Finding the shear strain ε_xz that gives MgB2 (P6/mmm) a desired energy above the undeformed crystal

Suppose we need the energy above the undeformed crystal of MgB2 (P6/mmm) to be 0.6 meV/atom, within 0.1 meV/atom. Calculations with PBE in the unnamed code tell us which shear strain ε_xz achieves this. Calculations are available only at the following settings: +0.29, +0.57, +0.86, +1.14, +1.43, +1.71 and +2 %.

Starting at +1.14 %, the result is 1.1 meV/atom. The value so far is too high. Since the energy rises as the crystal is deformed further, the next setting to try is +0.29 %, which gives 0.1 meV/atom. With the target enclosed by the results at +0.29 % and +1.14 %, we choose +0.86 % between them and obtain 0.6 meV/atom. The result lies within the tolerance of the target value, so no further runs are needed.